How the pressure sets the change in volume per atom of C (diamond)

The question is simple: for which pressure does the change in volume per atom of C (diamond) come to −3.1 %, within a margin of 0.1 %? Calculations with PBEsol in Quantum ESPRESSO 7.5 supply the answer. Any answer has to come from a short list, since runs are available at 5, 10, 15 and 20 GPa and nowhere in between.

We begin at 20 GPa, which yields −4.0 %. The search began at an extreme setting, and the result came out too low. That leaves settings on one side only. Trying 10 GPa next gives −2.1 %.

A straight line through the last two runs reaches the target at about 15.3 GPa. The nearest available setting is 15 GPa, which gives −3.1 %. That is within the tolerance, so the search stops here.

The full sequence of calculations, as described above, is set out in the table below.

| pressure (GPa) | change in volume (%) |
|---|---|
| 20 | −4.0 |
| 10 | −2.1 |
| 15 | −3.1 |